The target is a maximum zone-centre phonon frequency without LO shift of 785.13 cm⁻¹, within 20.00 cm⁻¹. There are 11 crystals that contain aluminium to choose from. Candidates are calculated one by one, using PET-OMat-S in UPET.

We start from known values. Earlier calculations give the mean nearest-neighbour distance of all candidates, listed here.

| candidate | mean nearest-neighbour distance (Å) |
|---|---|
| Al5Ni2 (C2/m) | 2.505 |
| Al2CuIr (P6_3mc) | 2.513 |
| La3YAl4O12 (Im-3m) | 2.049 |
| TiNbAl2 (Pmmm) | 2.821 |
| TiAl4Mo (P2/m) | 2.665 |
| ScAl2Ga3N6 (P31m) | 1.942 |
| TiAl6Mo (C2/m) | 2.690 |
| AlInBiAs (Pmm2) | 2.648 |
| Al6NiRu (P-6m2) | 2.494 |
| AlIrMo2 (P4/mmm) | 2.762 |
| LuScAl2O6 (P-3m1) | 1.934 |

Among crystals that contain aluminium, a larger mean nearest-neighbour distance mostly goes with a lower maximum zone-centre phonon frequency without LO shift. Earlier results show this. We use it to pick the next candidate.

Al2CuIr is calculated first. The result is 379.81 cm⁻¹. The value is too low. The next crystal, ScAl2Ga3N6, has a smaller mean nearest-neighbour distance: 1.942 Å. It gives 710.91 cm⁻¹. The result is below the target. A crystal with a smaller mean nearest-neighbour distance is needed. LuScAl2O6 has a mean nearest-neighbour distance of 1.934 Å, and it gives 784.99 cm⁻¹. The value lies within the tolerance. The crystal we wanted has been found.